A crystal with a chosen minimum direct gap from among crystals with the zinc-blende structure

Which of 10 crystals with the zinc-blende structure has a minimum direct gap of 2.100 eV, within 0.100 eV? We calculate the minimum direct gap one candidate at a time with HSE06 in VASP 6.6.1. The geometries used here come from earlier relaxations with r2SCAN. The candidates and their known mean atomic mass are as follows.

| candidate | mean atomic mass (u) |
|---|---|
| GaN | 41.9 |
| AlN | 20.5 |
| ZnTe | 96.5 |
| CdSe | 95.7 |
| BN | 12.4 |
| ZnS | 48.7 |
| CuI | 95.2 |
| AlAs | 51.0 |
| CdS | 72.2 |
| BSb | 66.3 |

Earlier results for crystals with the zinc-blende structure show that those with a higher mean atomic mass mostly have a smaller minimum direct gap, which guides our choice among them. Our first calculation, for ZnS, yields 3.421 eV. The value is above the target. The next candidate should have a higher mean atomic mass. CdS has 72.2 u, and it gives 2.142 eV. This crystal is the one we were looking for, and the search ends here after two runs.